We are looking for a crystal among 9 crystals of four elements with a band gap of 4.204 eV, give or take 0.200 eV. Each candidate is calculated in turn with WC in Quantum ESPRESSO 7.5. These calculations start from structures that had already been relaxed with PBE.

Here are the candidates with their known mean atomic mass:

| candidate | structure | mean atomic mass (u) |
|---|---|---|
| Al5GaSb2As4 | P1 | 62 |
| Ba2HfTiO6 | Fm-3m | 60 |
| GaIn2Sb2P | Imm2 | 96 |
| HfCoNiSi2 | I-4m2 | 70 |
| YRu2ReSi2 | Cmmm | 89 |
| MgZn2SnO4 | P-42m | 42 |
| ZrHfGe2O8 | I-4 | 45 |
| Y2SiGeO7 | Cm | 36 |
| GaInAsN | R3m | 68 |

The choice is guided by a trend seen in earlier results for crystals of four elements: the ones with a higher mean atomic mass mostly have a smaller band gap. The first candidate, Al5GaSb2As4, gives 0.737 eV. Too low, so the next candidate should have a lower mean atomic mass. We take Y2SiGeO7 (36 u) and get 4.304 eV. This is close enough to the target of 4.204 eV, so the search ends with this crystal after two runs.